**Search over biaxial strain in the (0001) plane for the density of ReMoSe2S2 (P-6m2)**

Calculations with PBE+D3(BJ) in VASP were used to find the biaxial strain in the (0001) plane at which the density of ReMoSe2S2 (P-6m2) came to 7.69 g/cm³, to within 0.02 g/cm³. Runs were available for 0, +1.2, +2.4 and +3.6 %, and only for these.

A first run was made at 0 %. It gave 7.75 g/cm³. +2.4 % was run next and gave 7.55 g/cm³. It lay on the side indicated by physics, since stretching a crystal usually lowers its density and the value so far had been too high. A linear estimate from the last two runs put the target at about +0.7 %. The run was made at +1.2 %, the closest setting available, and gave 7.65 g/cm³. No setting met the tolerance. The target of 7.69 g/cm³ lay between the results for the neighbouring settings 0 % and +1.2 %, but neither was close enough. The closest was +1.2 %, with 7.65 g/cm³, and a straight line between the two results reached the target at about +0.7 %.